Finding a crystal with a target band gap among crystals of space group I-4

Which of the 13 crystals of space group I-4 has a band gap within 0.10 eV of 0.83 eV? I calculated the candidates in turn with r2SCAN, using GPAW. For each candidate, the formation energy from earlier calculations is as follows.

| candidate | formation energy (eV/atom) |
|---|---|
| Hg2GeSnP4 | -0.0164 |
| InCu2BTe4 | -0.1108 |
| CaZrTiPbO6 | -3.0266 |
| Be2SiGeP4 | -0.3978 |
| NaGa2AgSe4 | -0.7658 |
| LiGa2CuSe4 | -0.8131 |
| SiGeS4 | -0.5929 |
| BeAg2SnSe4 | -0.4503 |
| BeHgSn2As4 | -0.1391 |
| InTlAg2S4 | -0.4210 |
| CuAgHgSnTe4 | -0.1995 |
| AlInCdTe4 | -0.5502 |
| ZnBeSn2As4 | -0.2624 |

Earlier results for crystals of space group I-4 show that those with a higher formation energy mostly have a smaller band gap, and this is used to guide the choice of candidates. The calculation for SiGeS4, the first candidate, gives 2.78 eV. That is too high, so the next candidate should have a higher formation energy: Hg2GeSnP4, at -0.0164 eV/atom. It gave 0.20 eV. Draw a straight line through the last two points. It reaches the target at a formation energy of roughly -0.1572 eV/atom. BeHgSn2As4, at -0.1391 eV/atom, is the closest match left. It gives 0.15 eV. Contrary to the expected trend, BeHgSn2As4 took the result further from the target. The formation energy alone does not decide the outcome. Since the result is below the target, I chose a crystal with a lower formation energy, namely AlInCdTe4 (-0.5502 eV/atom), which gave 1.79 eV. A linear estimate from the last two points places the target near a formation energy of -0.3096 eV/atom. The closest remaining candidate is ZnBeSn2As4, at -0.2624 eV/atom, which yielded 0.80 eV. That matches the target of 0.83 eV, so this crystal is the one looked for.